There are 14 crystals of space group Fdd2. We need one with a minimum direct gap of 1.593 eV within 0.100 eV. Each candidate is run separately with r2SCAN in VASP. For every candidate, the mean atomic mass is known in advance. It is given below.

| candidate | mean atomic mass (u) |
|---|---|
| Au2S3 | 98 |
| NaBiS2 | 74 |
| P2S5 | 32 |
| In2O3 | 56 |
| Sr3As4 | 80 |
| BaTeF6 | 47 |
| TiP2S6 | 34 |
| Ca3P4 | 35 |
| P2Se5 | 65 |
| Ag2O3 | 53 |
| Sr3P4 | 55 |
| ZrP2S6 | 38 |
| As2O3 | 40 |
| Ba3P4 | 77 |

For crystals of space group Fdd2, earlier results show a trend: those with a higher mean atomic mass mostly have a smaller minimum direct gap. The search uses this.

Sr3As4 is calculated first and gives 1.091 eV. Too low. Next is a crystal with a lower mean atomic mass: NaBiS2, at 74 u. It gives 1.607 eV. This crystal fits the target 1.593 eV. The search ends here, after two runs.